Finding the biaxial strain in the (0001) plane at which Zn2CdHgS4 (P3m1) reaches a target mean nearest-neighbour distance

For Zn2CdHgS4 (P3m1), we look for the biaxial strain in the (0001) plane that gives a mean nearest-neighbour distance of 2.4146 Å within 0.0010 Å. Each run is a calculation with r2SCAN in VASP. Only the settings -2, -1, 0, +1 and +2 % can be used in the calculations.

The run at 0 % serves as a starting point and gives 2.4076 Å. It is known that stretching a crystal usually moves its atoms apart. With the present value too low, the search therefore continues with +1 %, and the result is 2.4140 Å. With this value the target of 2.4146 Å is met within the tolerance, and the search is finished.